**Finding the strain along [0001] under uniaxial stress that sets the band gap of ZnO (wurtzite)**

The aim is to find the strain along [0001] under uniaxial stress at which ZnO (wurtzite) has a band gap of 2.291 eV within 0.005 eV, using GLLB-SC calculations in GPAW. All calculations used structures relaxed beforehand with PBEsol. Runs are available only at -2, -1, 0, +1 and +2 %.

Run 1 at 0 %: 2.322 eV. Since the result lies above the target and the direction of change is not yet known, a second run follows at −2 %: 2.371 eV. A straight line through the last two runs reaches the target at about +1.3 %. The nearest available setting, +1 %, gives 2.294 eV. The run at +1 % gives 2.294 eV, which meets the target. In total, three runs were needed.